This section identifies which of 14 crystals of space group Cm has an effective electron mass of 0.315 mₑ, within 0.010 mₑ. We calculated candidates one by one with GLLB-SC in GPAW 26.7.0. Before these calculations, the structures were relaxed with r2SCAN. We list below the minimum direct gap of each candidate. The values come from earlier calculations.

```
candidate,minimum direct gap (eV)
ZnCd3Te2Se2,1.11
Cd5SnSeS5,2.70
Ge2Bi2Se5,0.97
CaMg2CdSe4,3.72
Mg2ZnCdSeS3,3.76
Mg3HgSe2S2,2.59
Ge4SnTe4Se,0.82
Mg3ZnCd2Se3S3,3.22
Al3B5N8,5.58
Sn4Pb2Se5S,0.35
Cd3HgSe2S2,1.12
ZrHfTi2O8,5.23
HgPb3Se2S2,1.67
Al2GaInSe6,2.51
```

We guided the choice by a trend seen in earlier results for crystals of space group Cm. Those with a larger minimum direct gap mostly show a larger effective electron mass.

1. The first candidate is Cd5SnSeS5. Its effective electron mass is 0.399 mₑ.
2. To lower the result, we chose Al2GaInSe6, whose minimum direct gap is smaller (2.51 eV). This gives 0.314 mₑ.

This is the crystal that was sought.